Screening of crystals that contain cadmium for a target transverse speed of sound

Calculations with PBEsol in ABINIT 10.8.3 are used to find, among 12 crystals that contain cadmium, one with a transverse speed of sound of 1.82 km/s within 0.05 km/s. Each calculation treats a single candidate. For all candidates the mean atomic mass is available in advance. It is listed below.

| candidate | mean atomic mass (u) |
|---|---|
| Zn3CdSe2S2 (P3m1) | 66.33 |
| Zn3CdSeS3 (P3m1) | 60.46 |
| CdS (zinc blende) | 72.23 |
| Zn2CdTeS2 (P3m1) | 72.48 |
| AlGaCdS4 (I-4) | 48.19 |
| Al2CdSe4 (I-4) | 68.89 |
| Be2CdS3 (I-4m2) | 37.77 |
| CdPbSe2 (R-3m) | 119.39 |
| MgCdSe2 (P-4m2) | 73.66 |
| CdMoSiO6 (P312) | 36.94 |
| Zn2CdSe2S (I-4m2) | 72.20 |
| CdSe (zinc blende) | 95.69 |

Within crystals that contain cadmium, those with a higher mean atomic mass have in earlier results mostly shown a lower transverse speed of sound. The next candidate is chosen with this in mind.

Zn2CdTeS2 is calculated first and gives 2.15 km/s. Since the value is too high, the search moves to a higher mean atomic mass and takes CdSe (95.69 u), which yields 1.66 km/s. Being below the target, the result points to a crystal with a lower mean atomic mass. For MgCdSe2, with 73.66 u, the calculation gives 1.83 km/s. With this result the search among the crystals is complete, after three runs.